**Matching of a target density within a set of crystals that contain germanium**

The task is to identify which of 13 crystals that contain germanium has a density of 3.907 g/cm³ within 0.100 g/cm³. Candidates are calculated one after another with PBE, using VASP.

The mean atomic mass of each candidate is already known and is listed in the following table.

```
candidate	structure	mean atomic mass (u)
TiPd3Ge	P4/mmm	88
Ge4N	P4mm	61
Ge3P4	Cc	49
GaGe3	ReO3 type	72
CdGeAs2	P-4m2	84
YHf2Ge3	P6/mmm	111
Ru2SiGe3	P4/mmm	75
GeSe2	P4_2/nmc	77
TaRuGe3	P6/mmm	100
Si4Ge	I4_1/a	37
GeSb4Se	P4/mmm	106
GeSn2O3	Pmmn	60
GeSb2Te4	I-4m2	118
```

Among crystals that contain germanium, earlier results indicate that the density is mostly higher where the mean atomic mass is higher. This trend was used in selecting candidates.

A first calculation is performed for GeSb2Te4 and yields a density of 6.046 g/cm³.

With the result above the target, CdGeAs2 is selected next for its lower mean atomic mass of 84 u. This yields 5.242 g/cm³.

Since the value is too high, the search moves to a lower mean atomic mass. For GeSn2O3, with 60 u, 5.891 g/cm³ is obtained.

For GeSn2O3, the deviation from the target increased rather than decreased, indicating that the mean atomic mass does not fully account for the result. The search proceeds nonetheless. A crystal with a lower mean atomic mass is required because the result lies above the target. Si4Ge, with a mean atomic mass of 37 u, is calculated next and gives 2.924 g/cm³.

Assuming a linear relation between the last two points, the target corresponds to a mean atomic mass of roughly 45 u. Among the candidates left, Ge3P4 is closest at 49 u, and it yields 3.865 g/cm³.

This is within the tolerance of the target, 3.907 g/cm³, and this crystal is therefore identified as the one sought. The search ended after five runs.